Search log for W2TeO9 (P4/mmm): which biaxial strain in the (001) plane gives a minimum direct gap of 2.08 eV, with a tolerance of 0.01 eV? Each point is an r2SCAN calculation in VASP. Only -2, -1, 0 and +1 % are available as settings for the runs.

Starting point 0 % yields 1.92 eV.
This falls short of the target, but a single result does not fix the direction, so the second calculation is placed at -1 %. It comes out at 2.04 eV.
Not far enough yet. Continuing to -2 % yields 2.07 eV.
Close enough to 2.08 eV. Done after three runs.